## Which pressure gives InTlSe2 (I4/mcm) the Grüneisen parameter we want?

For InTlSe2 (I4/mcm), the aim is a Grüneisen parameter of 1.248, within 0.010. The question is what pressure gets there, and PBEsol calculations in VASP answer it. The calculations can only be run at a fixed set of settings: 1.5, 3, 4.5 and 6 GPa.

A first calculation is made at 1.5 GPa. It returns 1.540. With the first run at a limit of the range and its value too high, the remaining candidates all lie on one side. Trying 3 GPa next gives 1.385. Going by a straight line through the last two runs, the target should be near 4.3 GPa. The nearest setting, 4.5 GPa, produces 1.305. A linear estimate puts the target at about 5.6 GPa. With 6 GPa as the closest available setting, the calculation returns 1.245. That is within the tolerance, so the search ends after four runs.